The pressure at which the lattice parameter a of LuYAl2O6 (R32) reaches 5.2692 Å, within 0.0020 Å, is sought by calculations with PBE in VASP. No settings other than 0, 1.5, 3 and 6 GPa were considered in the runs.

The search is started at 0 GPa, which gives 5.2930 Å.

So far the value is too high. 1.5 GPa is tried next, since pressure usually shortens the lattice parameters. It gives 5.2809 Å.

A straight line through the last two runs reaches the target at about 3.0 GPa. The nearest available setting, 3 GPa, gives 5.2691 Å.

This result lies within the tolerance, so no further runs are made.